Problem: which of 9 films with (110) faces has an electron affinity of 2.8 eV, within 0.1 eV? The electron affinity is calculated with PBE in VASP 6.6.1, one candidate at a time. Before these calculations, the structures were relaxed with PBEsol.

The table gives the band gap of the candidates, taken from earlier calculations.

```
candidate,crystal structure,film,band gap (eV)
SiO2(110),C222_1,4.4 Å,5.520
SrPbTe2(110),–,"9 Å, Pb at the surface",0.810
SiGe(110),C2/c,"9.9 Å, H-capped",1.354
CuBS2(110),I-42d,5.3 Å,1.119
AlSb(110),zinc blende,8.7 Å,0.691
InAs(110),zinc blende,6.5 Å,0.401
SiGeO4(110),I4_1md,4.3 Å,3.232
CsBr(110),CsCl type,15.0 Å,3.999
SiC(110),zinc blende,"12.3 Å, H-capped",1.811
```

In earlier results for films with (110) faces, the band gap and the electron affinity mostly move in opposite directions: a larger band gap, a smaller electron affinity. This trend guides the search among the candidates.

For InAs(110), the first candidate, the calculated electron affinity is 4.5 eV.

Since the value exceeds the target, we move to a larger band gap and take SiGeO4(110), whose band gap is 3.232 eV. The result is 5.4 eV.

Contrary to the rule of thumb, SiGeO4(110) lies further from the target. Hence the band gap does not decide alone, and the search goes on. To lower the result, SiO2(110) is taken next, with a larger band gap of 5.520 eV. It gives 2.8 eV.

The result is within the tolerance, so this is the crystal that was looked for.